## Which of the crystals that contain bismuth has the wanted band gap

Goal: a band gap of 0.672 eV, within 0.100 eV. Candidates: 13 crystals that contain bismuth. Method: r2SCAN in VASP, one candidate per run.

Each candidate's mean atomic mass is known in advance. It is given below.

| candidate | structure | mean atomic mass (u) |
|---|---|---|
| Sc2AlBiO6 | P-6m2 | 42 |
| Ca2TaBiO6 | C2/m | 57 |
| InBi | wurtzite | 162 |
| Li4Ag2BiSb | P-4m2 | 72 |
| Cs3Ag3Bi2 | P-6m2 | 143 |
| NaLiHf4Bi2O12 | Pm | 68 |
| Sc2TiBiO6 | R3 | 44 |
| Ag2AuBi | P-6m2 | 155 |
| KLiBi2O6 | R32 | 56 |
| TlBiS2 | R-3m | 119 |
| NaHf2BiO6 | P4mm | 68 |
| Sr3Ca5In2Bi2 | Fmm2 | 93 |
| Ti3Bi4O12 | I4/mmm | 62 |

Earlier results for crystals that contain bismuth show that a higher mean atomic mass mostly goes with a smaller band gap. We use this to choose.

NaHf2BiO6 is calculated first. Its band gap is 3.313 eV. Above the target. The next candidate, Cs3Ag3Bi2, has a higher mean atomic mass of 143 u. It gives 0.000 eV. A straight line through the last two results puts the target at a mean atomic mass of about 128 u. Of those left, TlBiS2 comes nearest, with 119 u. It gives 0.727 eV. This is the crystal we were looking for.